# Searching among crystals of space group P3m1 that contain iodine for a chosen lattice parameter c

To find which of 9 crystals of space group P3m1 that contain iodine reaches a lattice parameter c of 8.9485 Å within 0.0400 Å, candidates are calculated in turn with SCAN in VASP. The mean atomic mass is already known for each candidate and is listed in the following table.

| candidate | mean atomic mass (u) |
|---|---|
| Sn2SbI | 121.5 |
| Pb2SbI | 165.8 |
| Ca2AsI | 70.5 |
| Ca2SbI | 82.2 |
| Ca2BiI | 104.0 |
| Ag2PbAsI | 125.0 |
| Ca2PI | 59.5 |
| Ba2SbI | 130.8 |
| Mg2PI | 51.6 |

Previous work on crystals of space group P3m1 that contain iodine indicates that a higher mean atomic mass usually accompanies a larger lattice parameter c. This relation helps decide which candidate to try next.

The first candidate is Ca2SbI, and its lattice parameter c comes out as 8.1272 Å.

The result lies below the target, so the next choice is Ba2SbI, with a higher mean atomic mass of 130.8 u. This gives 9.1683 Å.

A straight line through the last two results puts the target at a mean atomic mass of about 120.5 u. Of the crystals left, Sn2SbI comes nearest (121.5 u), and it gives 8.9677 Å.

This crystal meets the requirement, and the search is complete after three runs.